**How to pick, from crystals that contain germanium, a crystal with a given mean nearest-neighbour distance**

In this example we have 11 crystals that contain germanium and want to find one whose mean nearest-neighbour distance is 1.75 Å, within 0.03 Å. The mean nearest-neighbour distance is calculated for one candidate at a time, using PET-MAD-S 1.6 in UPET.

For each candidate the mean atomic mass is known in advance, as the following table shows.

| candidate | structure | mean atomic mass (u) |
|---|---|---|
| Ge5C3 | Pm | 49.9 |
| GeO2 | P4_32_12 | 34.9 |
| Ge3Sn | Pmn2_1 | 84.1 |
| Ge7SnC4 | Cm | 56.3 |
| ZnGeN2 | P3m1 | 41.5 |
| ZrGe | rock salt | 81.9 |
| Si4Ge3C | P3m1 | 42.8 |
| HfGe5N8 | R-3m | 46.7 |
| Zr4Si3Ge5 | Cm | 67.7 |
| TiPtGe2 | Pmn2_1 | 97.1 |
| Si4GePb | P3m1 | 65.4 |

For crystals that contain germanium, earlier results suggest that a higher mean atomic mass usually goes together with a larger mean nearest-neighbour distance. This gives us a useful hint about which candidate to try next.

The first candidate is Ge3Sn, and the calculation gives a mean nearest-neighbour distance of 2.51 Å.

Since the result is too high, the next candidate should have a lower mean atomic mass. ZnGeN2, at 41.5 u, gives 1.87 Å.

The result is too high. Following our rule, we turn to GeO2, which has a lower mean atomic mass of 34.9 u, and obtain 1.75 Å.

With this result we have found the crystal we were after, and no further calculations are needed. In total, the search for 1.75 Å took three runs.